The question here is which of the 13 crystals of space group C2 comes to a formation energy of -1.70 eV/atom, to within 0.06 eV/atom. Calculations are done one candidate at a time, with PBEsol in VASP 6.6.1.

Values of volume per atom from earlier calculations are listed for every candidate below.

```
candidate,volume per atom (Å³)
ZnHgSnSe2S2,25.262
Pd5Pt3Mo4,14.650
CdAg2SiSe2S2,23.142
HfTiSi2Ge2,15.613
HfTiZn2Cu4Se8,21.952
Mg2CdHg3Te6,34.117
Si2SnO6,14.084
Ga2CuAgTe2Se2,25.518
Zr2Hf2TaNbN6,11.195
Ga2In4As5N,23.740
TaNbP2,15.494
K2GePbO4,17.560
MgZn2Cd3O6,13.905
```

For crystals of space group C2, earlier results link a larger volume per atom to a higher formation energy in most cases, so candidates were chosen with this in mind.

The first candidate is Ga2In4As5N, with a formation energy of -0.13 eV/atom. With the result too high, the next choice is MgZn2Cd3O6, which has a smaller volume per atom (13.905 Å³). The calculation gives -1.43 eV/atom. Draw a straight line through the last two results. It reaches the target near a volume per atom of 11.862 Å³. The closest remaining candidate is Zr2Hf2TaNbN6 (11.195 Å³), and it gives -1.72 eV/atom. This crystal is therefore the one sought, and the search ends here.